Target: a Debye temperature of 481.59 K, within 10.00 K. Candidates: 12 crystals that contain oxygen. Each is calculated in turn with SevenNet-l3i5, using SevenNet 0.13.0.

Earlier calculations give the mean nearest-neighbour distance of each candidate:

```
candidate           mean nearest-neighbour distance (Å)
KLi2AsO4 (I-42m)                                  1.936
Cd2GeSnO6 (R3)                                    2.013
YScAl2O6 (P-3m1)                                  1.935
KRu2BiO6 (P4/mmm)                                 2.131
YScTa2O8 (C2)                                     1.967
Ca2Ir2SO5 (Cm)                                    2.136
ZrHfO4 (C2/m)                                     2.075
Zr2S3O (Pmc2_1)                                   2.407
AlGa3Cu4O8 (P-3m1)                                1.901
ZrHf3O8 (P2_1)                                    2.110
Zn2CuO3 (I4/mmm)                                  2.144
SiCO4 (Cc)                                        1.421
```

For crystals that contain oxygen, a larger mean nearest-neighbour distance has mostly gone with a lower Debye temperature in earlier results, and the choice follows this.

For Zr2S3O, the first candidate, the Debye temperature is 417.84 K. Since the value is too low, the next candidate has a smaller mean nearest-neighbour distance: Zn2CuO3, with 2.144 Å. Result: 424.81 K. Too low, so next a crystal with a smaller mean nearest-neighbour distance: Cd2GeSnO6, at 2.013 Å. It gives 456.32 K. A straight line through the last two results puts the target at a mean nearest-neighbour distance of about 1.908 Å. Of those left, AlGa3Cu4O8 (1.901 Å) is nearest and gives 477.56 K. This crystal meets the target 481.59 K, and the search ends.